**WS2 (R3m): solving for the biaxial strain in the (0001) plane at a given density**

Find the biaxial strain in the (0001) plane for which the density of WS2 (R3m) is 7.87 g/cm³, to within 0.02 g/cm³. The density comes from vdW-DF-C09 calculations in SIESTA 5.4.2. The available settings are -3.6, -2.4, -1.2 and 0 %. There are no runs at any other setting.

First run, at −1.2 %: 8.02 g/cm³. The value so far is too high. Since stretching a crystal usually lowers its density, the next setting to try is 0 %, on the side that this points to. It gives 7.88 g/cm³. That meets the target of 7.87 g/cm³ within the tolerance, which ends the search.